In this exercise we ask at which biaxial strain in the (0001) plane the strain normal to the plane of Ga4C (R-3m) reaches -0.3 %, within 0.1 %. We answer the question with MACE-MPA-0 calculations in MACE 0.3.16. Only -1, -0.5, +0.5 and +1 % are available as settings for the runs, and any answer must be chosen from among them.

We begin with a run at -0.5 %, which gives 0.3 %. Since the value is too high and a crystal that is stretched in a plane usually gets thinner across it, there is no need to test settings on the other side. The next run, at +0.5 %, produces -0.3 %. That is close enough to the target of -0.3 %, and the search stops after two runs.